Search over biaxial strain in the (001) plane for a target density of ReSeS (P-1)

The aim was to find the biaxial strain in the (001) plane at which the density of ReSeS (P-1) reached 8.58 g/cm³, within 0.02 g/cm³. Each run was a PBE+D3(BJ) calculation in VASP 6.6.1. Only -2, -1, 0, +1 and +2 % were available as settings for the runs.

The starting point was 0 %, where the value came out as 8.66 g/cm³. At this point the result was too high. It is known that stretching a crystal usually lowers its density, so the search moved to +1 %. This gave 8.58 g/cm³. That value was close enough to 8.58 g/cm³, and the search stopped there, having taken two runs.